Among 10 point defects in crystals that contain cadmium, I searched for one with a defect formation energy of 1.698 eV, within 0.090 eV. The calculations used PET-OMAD-S in UPET 0.3.1, one candidate per run. Earlier calculations give the maximum shift of a host atom of each candidate. Here they are:

```
candidate,crystal structure,defect,max. shift of a host atom (Å)
Zn3CdSeS3,Cm,"Zn-on-S antisite (site 4 of 6), cell of 32 atoms",0.764
CdAg3,P6_3/mmc,"Ag-on-Cd antisite, cell of 24 atoms",0.014
CdPbTe2,R-3m,"Cd-on-Pb antisite, cell of 28 atoms",0.133
MgCdHgTe3,Imm2,"Hg vacancy, cell of 29 atoms",0.346
Cd3TeSeS,P3m1,"S vacancy, cell of 23 atoms",1.014
ZnCdO2,P3m1,"Cd interstitial, cell of 37 atoms",2.151
ScCd3,P6_3/mmc,"Sc vacancy, cell of 23 atoms",0.100
CdHg5Te6,P31m,"Hg-on-Te antisite (site 2 of 3), cell of 36 atoms",0.372
ZnCd2Te3,I-4m2,"Te-on-Zn antisite, cell of 30 atoms",0.451
MgZnCd4S6,P3m1,"S vacancy (site 2 of 6), cell of 35 atoms",0.687
```

Earlier results for point defects in crystals that contain cadmium show that those with a larger maximum shift of a host atom mostly have a higher defect formation energy. I used that to choose among the candidates.

1. I started with the Ag-on-Cd antisite in CdAg3, which gives 0.047 eV.
2. The value is too low. Next came the Zn-on-S antisite in Zn3CdSeS3, with a larger maximum shift of a host atom of 0.764 Å. That gives 4.165 eV.
3. From the last two runs, a linear estimate gives a maximum shift of a host atom of roughly 0.315 Å. The Hg vacancy in MgCdHgTe3 has 0.346 Å, the nearest of those left. The result is 1.694 eV.

That settles it, after three runs in total.